Searching films that contain antimony for a chosen band gap

Which of 14 films that contain antimony has a band gap of 1.706 eV, within 0.070 eV? We answer this by calculating the band gap with PBE in the unnamed plane-wave code, one candidate after the other. The table below lists the mean nearest-neighbour distance of every candidate, as known from earlier calculations.

| candidate | crystal structure | film | mean nearest-neighbour distance (Å) |
|---|---|---|---|
| Ga3InSb4(11-20) | R3m | 8.9 Å | 2.70 |
| Al4Ga6Sb5P5(11-20) | – | 9 Å, P at the surface | 2.48 |
| Ga3SbAs2(11-20) | P3m1 | 4.2 Å | 2.47 |
| Ga2SbP(11-20) | R3m | 8.3 Å | 2.45 |
| In3Sb2As(010) | Imm2 | 6.9 Å | 2.76 |
| Al2Ga2Sb3As(11-20) | R3m | 4.3 Å | 2.56 |
| PbSbClO2(100) | Cmcm | 11.4 Å | 2.31 |
| AlInSbN(11-20) | P3m1 | 3.9 Å | 2.08 |
| AlGaIn2Sb4(010) | Cm | 6.8 Å | 2.74 |
| AlIn4Sb3As2(11-20) | R3m | 4.5 Å | 2.66 |
| Al3InSb2P2(010) | Cm | 4.2 Å | 2.43 |
| YbBiSb(010) | Amm2 | 6.9 Å | 3.17 |
| Ga6Sb2AsP3(100) | C2 | 6.1 Å | 2.43 |
| ScSb3Te2Se(11-20) | R3m | 6.2 Å | 2.82 |

In earlier results for films that contain antimony, the band gap has mostly been smaller where the mean nearest-neighbour distance is larger, so the mean nearest-neighbour distance serves as a guide for picking candidates.

First up is In3Sb2As(010), with a result of 0.433 eV.

Too low, so we choose a smaller mean nearest-neighbour distance. The next candidate is PbSbClO2(100) (2.31 Å), which gives 1.857 eV.

The result is above the target. We move to a crystal with a larger mean nearest-neighbour distance, Al3InSb2P2(010) at 2.43 Å, and obtain 1.733 eV.

This is the crystal the search was looking for.